At which pressure does the minimum direct gap of Zn2GeSnO6 (R3) reach 1.919 eV, within 0.020 eV? Calculations with PW91 in VASP are used to answer this question. The atomic positions and cell shapes come from a prior relaxation at the PBE level. Within this study, a crystal can be computed at 0, 4, 8, 12 and 16 GPa only.

At 0 GPa, the starting point, the calculation returns 1.771 eV. The search began at the very edge of the available settings, and that first result fell short. The next step was therefore 8 GPa, and it produced 2.044 eV. On a linear estimate from the last two runs, the target lies near 4.3 GPa. The nearest setting on offer is 4 GPa, with a result of 1.915 eV. That is close enough to the target of 1.919 eV, so the search stops after three runs.